The minimum direct gap of crystals that contain silicon: locating a target value

Exercise: which of 10 crystals that contain silicon has a minimum direct gap of 5.25 eV, within 0.20 eV? The minimum direct gap is calculated with GFN1-xTB in tblite, one candidate at a time. Structure relaxation was done earlier, with PBE.

The mean atomic mass of each candidate is already known. It is listed below.

```
candidate  structure  mean atomic mass (u)
Si10GeSn          Cm                 39.35
HfSi7C8         P3m1                 29.45
HfSi6C7          R3m                 30.79
Si7PbC8         P3m1                 31.24
Si9Ge            R3m                 32.54
Si5GeN8          I-4                 23.22
Si6Ge            R3m                 34.45
ZrSi6C7          R3m                 24.56
Si3N4           P31c                 20.04
Si3Ge2           R3m                 45.90
```

Among crystals that contain silicon, a higher mean atomic mass mostly goes with a smaller minimum direct gap. This is known from earlier results, and it guides our choice.

First we calculate HfSi7C8. This gives 1.58 eV. Too low. We move to a lower mean atomic mass and choose Si3N4 (20.04 u). This gives 5.18 eV. This is the crystal sought. We found it after two runs.